At which strain along [1-100] under uniaxial stress does the volume per atom of Al4TeSe2S (P3m1) come to 26.01 Å³, within 0.02 Å³? We run SevenNet-l3i5+D3(BJ) calculations in SevenNet to find out. We restrict the search to -1.6, -0.8, 0, +0.8 and +1.6 %, since the setup allows runs at these settings only.

The first run, at +0.8 %, gives 26.04 Å³.

The current value is too high, and stretching a crystal usually gives it more volume. The next run therefore uses 0 % and returns 25.96 Å³.

The search ends without a match. Settings 0 % and +0.8 % are neighbours and enclose 26.01 Å³, yet both miss the tolerance. Of the two, +0.8 % gives the closer value, 26.04 Å³, and a linear estimate places the target near +0.50 %.